One at a time, 16 crystals of four elements are calculated with LDA in VASP 6.6.1 until one shows a band gap of 3.56 eV, within 0.10 eV. Before these calculations, the structures were relaxed with another method, PBE.

For every candidate the mean atomic mass is already known, as listed below.

```
candidate           mean atomic mass (u)
Y6GaInN8 (C2/m)                       52
ScGaInN3 (C2/c)                       45
KIn2AgSe4 (I-4)                       87
ScAlGa2As4 (Pm)                       64
La2TiFeO6 (P4/mmm)                    48
MgPbSeS (R3m)                         86
ScV2IN2 (P-6m2)                       50
TiNi3Ru3W (Pmm2)                      89
SiGeN2O (P2_1)                        29
HfTa2Nb2C5 (Imm2)                     79
K2SrSnCl6 (P4/mmm)                    50
GaInSbAs (Pm)                         95
NbAlPb2O6 (Pmm2)                      63
Zr3RuW2Si3 (Amm2)                     92
Ca2ZrTiO6 (Pmm2)                      32
LiSn2BiO6 (P4/mmm)                    55
```

Since earlier results for crystals of four elements show a higher mean atomic mass mostly going with a smaller band gap, the candidates are chosen accordingly. The search starts with ScV2IN2, which gives 0.00 eV. Next, because the value is too low, comes Ca2ZrTiO6, whose mean atomic mass of 32 u is lower. Its result is 2.87 eV. That is too low, so a crystal with a lower mean atomic mass comes next: SiGeN2O, whose mean atomic mass is 29 u. It gives 3.57 eV. Since this is within the tolerance of the target value, this crystal is the one that was looked for, found after three runs.